# Tuning the mean nearest-neighbour distance of Li2CdPd (Heusler) by varying the share of Pd replaced by Sn

At what share of Pd replaced by Sn does the mean nearest-neighbour distance of Li2CdPd (Heusler) reach 2.6782 Å, to within 0.0030 Å? We answer this with calculations using PBEsol in GPAW 26.7.0. Calculations can only be run at the following settings: 0, 25, 50, 75 and 100 %.

We start at 75 %, which gives 2.7592 Å. Since the value is too high and one run cannot indicate the direction, we try 100 % next. This gives 2.8664 Å. A straight line through the last two runs reaches the target at about 56 %. The nearest available setting is 50 %, which gives 2.7344 Å. A linear estimate from the last two runs puts the target at about 29 %. The nearest setting we can use is 25 %, giving 2.6782 Å. The target of 2.6782 Å is met within the tolerance, and the search ends here.